**Formation energy among crystals of space group P4/mmm**

Out of 15 crystals of space group P4/mmm, we want the one with a formation energy of −2.495 eV/atom, within 0.100 eV/atom. Calculations use SevenNet-l3i5 in SevenNet and treat one candidate at a time.

Previous calculations have already given the mean nearest-neighbour distance of all candidates, summarised below.

```
candidate	mean nearest-neighbour distance (Å)
NiRu	2.591
RbLaSn2S6	2.727
Sr2TiRuO6	2.129
Sr2AlBiO6	2.124
CrAl5CuW	2.646
Ba2CeNbO6	2.271
LaYSc2O6	2.184
ZrVN2	2.205
NiRuGe2	2.574
BaHfSO2	2.382
CoNi6Pt	2.489
Ti2Pb2O5	2.150
TiNbPb2O6	2.163
NbSnPb2O6	2.224
BaRu2PbO6	2.170
```

For crystals of space group P4/mmm, earlier results suggest a simple rule: a larger mean nearest-neighbour distance usually means a higher formation energy. We let this rule steer the search.

For NiRuGe2, the first crystal we calculate, the formation energy is −0.151 eV/atom. The value exceeds the target, so Sr2TiRuO6, with a smaller mean nearest-neighbour distance of 2.129 Å, comes next and gives −2.454 eV/atom. That makes it the crystal we set out to find.